### Finding a crystal among crystals that contain nitrogen that has the wanted density

The aim is to find, among 11 crystals that contain nitrogen, one with a density of 7.4 g/cm³, within 0.2 g/cm³. We calculate the density for one candidate at a time with PBE in Quantum ESPRESSO 7.5.

The candidates and their known values of mean atomic mass are listed below.

| candidate | structure | mean atomic mass (u) |
|---|---|---|
| Zr3NbN4 | Pm-3m | 52.83 |
| ZrTiNb2N4 | C2/m | 47.62 |
| MgZn2Si3N6 | P31m | 26.95 |
| Nb2CN | C2/m | 52.96 |
| Mn6NiIrN2 | Fm-3m | 60.86 |
| YAl2GaN4 | P3m1 | 33.58 |
| TaNbN2 | Ama2 | 75.47 |
| ScAlN2 | R-3m | 24.99 |
| TaV2N3 | P-6m2 | 54.14 |
| RbMnCuN2 | P-4m2 | 46.39 |
| AlGaIn2N4 | Pmm2 | 47.80 |

In earlier results for crystals that contain nitrogen, the ones with a higher mean atomic mass have mostly had a higher density too. We use this to pick the next candidate.

The first candidate is TaV2N3, with a density of 9.5 g/cm³.

That is too high, so next comes a crystal with a lower mean atomic mass: RbMnCuN2, at 46.39 u. It gives 4.6 g/cm³.

A linear estimate from the last two results points to a mean atomic mass of about 50.82 u. The closest remaining candidate is Zr3NbN4, at 52.83 u, and it gives 7.4 g/cm³.

This is the crystal the search was after, found after three runs.